The aim of this search is to find the share of Si replaced by Sn at which the maximum zone-centre vibration frequency of Si3Ge3N8 (C2) reaches 718.88 cm⁻¹, within 8.00 cm⁻¹. Each setting is checked by a calculation with MACE-MPA-0 in MACE 0.3.16. Calculations are limited to a fixed set of settings, namely 0, 33.3, 66.7 and 100 %.

A first calculation at 33.3 % yields 857.03 cm⁻¹. This is too high, and a single run does not show which way the setting should move, so a second run follows at 66.7 %. It gives 764.49 cm⁻¹. The value approached the target but did not reach it, so the next run is made further along, at 100 %, giving 724.01 cm⁻¹. With this, the target of 718.88 cm⁻¹ is met within the tolerance, and no further runs are needed.

All of these runs are collected in the following table, in the sequence in which they were carried out.

```
share replaced (%)  max. vibration at Γ (cm⁻¹)
33.3                                    857.03
66.7                                    764.49
100                                     724.01
```